Which of 9 crystals that contain selenium has a maximum zone-centre phonon frequency without LO shift of 292 cm⁻¹, within 5 cm⁻¹? The candidates were calculated one at a time with PBE+D3(BJ) in VASP to answer this.

Earlier calculations give the volume per atom of every candidate, and these values are collected in the following table.

```
candidate        volume per atom (Å³)
Sb4Te5Se (C2/m)                30.600
Zn2TeSe (R3m)                  25.399
CuSe3 (P4/mmm)                 20.903
HfTeSe (P2/m)                  26.627
CdSe (wurtzite)                28.661
Ga4Te2SeS (Cm)                 26.418
HfSeS (P2_1/m)                 23.022
GaIn3Se4 (Pm)                  28.000
ZrPtSe4 (P2/c)                 22.523
```

The choice of candidates was guided by a trend seen earlier for crystals that contain selenium: where the volume per atom is larger, the maximum zone-centre phonon frequency without LO shift is mostly lower. Starting with Zn2TeSe, the calculation yields 213 cm⁻¹. To raise the value, the search moves to a smaller volume per atom and takes CuSe3 (20.903 Å³), which gives 290 cm⁻¹. This is the crystal that was sought, and the search ends here.